**Which biaxial strain in the (001) plane gives MgTi2O5 (Cmcm) the wanted density**

Here I determine the biaxial strain in the (001) plane at which MgTi2O5 (Cmcm) reaches a density of 3.60 g/cm³, within 0.01 g/cm³, by calculation with PET-MAD-S 1.6 in UPET. For the calculations, I am limited to 0, +1, +2 and +3 %.

My first calculation is at 0 %, and the result is 3.65 g/cm³. With the value too high, I use the fact that stretching a crystal usually lowers its density and pick +1 % next. This gives 3.60 g/cm³. The result lies within the tolerance, and I end the search.